Finding the right strain along [100] under uniaxial stress for a target minimum direct gap of Ti3GeO8 (C2)

Using PBE in CP2K, we search for the strain along [100] under uniaxial stress that gives Ti3GeO8 (C2) a minimum direct gap of 3.629 eV, within a tolerance of 0.008 eV. Calculations can be done at -3.6, -2.4, -1.2 and 0 % and at no other settings.

We start at 0 % and get 3.492 eV. We started at the edge of the range and landed too low. From here the search can only go one way, so we try -1.2 %. This gives 3.583 eV.

Right direction, too small a step. Going on to -3.6 % gives 3.652 eV. From a linear estimate, the target should lie near -2.8 %. The closest setting available is -2.4 %, giving 3.614 eV. The target of 3.629 eV lies between the results for -3.6 % and -2.4 %, but neither is within the tolerance. The closest is -2.4 %, with 3.614 eV. A straight line between the two results would reach the target at about -2.9 %.